## Searching among crystals that contain strontium for a chosen formation energy

Among 14 crystals that contain strontium, I looked for one with a formation energy of -0.5658 eV/atom within 0.1000 eV/atom, calculating the formation energy with MACE-MPA-0 in MACE 0.3.16 for one candidate at a time. Earlier calculations provide the mean nearest-neighbour distance for each of the candidates. These values are collected in the table below.

```
candidate	mean nearest-neighbour distance (Å)
Sr2RuGeO6 (I4/m)	2.0690
BaSrNb2O6 (P4/mmm)	2.2175
Sr4AuPt3As4 (P6_3/mmc)	2.7735
SrCaTi2O6 (Pmm2)	2.0273
Sr2ZrSnO6 (Pmm2)	2.2007
SrCaNi4As4 (C2/m)	2.5107
Ba2SrRu3O9 (P4/mmm)	2.1731
SrPt5 (P6/mmm)	2.7841
SrSc2TiO6 (R32)	1.9772
SrGeS3 (R32)	2.5489
Ba2SrSi6 (C2/m)	2.7021
BaSrHfTaO6 (F-43m)	2.2244
SrMgTi2O6 (I-42m)	2.0538
Sr3Ti2NbO9 (P4/mmm)	2.1378
```

I chose candidates using a trend seen in earlier results for crystals that contain strontium: those with a larger mean nearest-neighbour distance mostly also have a higher formation energy. The first candidate was Sr2RuGeO6, for which I obtained a formation energy of -2.0976 eV/atom. The result lies below the target, which calls for a larger mean nearest-neighbour distance. I took SrCaNi4As4, at 2.5107 Å, and its calculation gave -0.6635 eV/atom. This crystal is therefore the one I was looking for.